Adjusting the biaxial strain in the (001) plane to set the in-plane stress of FePO4 (Cmcm)

Using PBE in VASP, we seek the biaxial strain in the (001) plane for which the in-plane stress of FePO4 (Cmcm) comes to 2.261 GPa, allowing a tolerance of 0.500 GPa. Only the settings -2, -1, +1 and +2 % were available for the calculations, and any answer must be drawn from them.

The first run, at -2 %, gives -4.820 GPa.

The value so far was too low. Because more stretching needs more tensile stress, the next run used -1 %, which gave -2.375 GPa.

A linear estimate from the last two runs points to about +0.9 %, so we run at +1 %, the closest available setting, and obtain 2.290 GPa.

That is close enough to the target of 2.261 GPa, and the search is complete after three runs.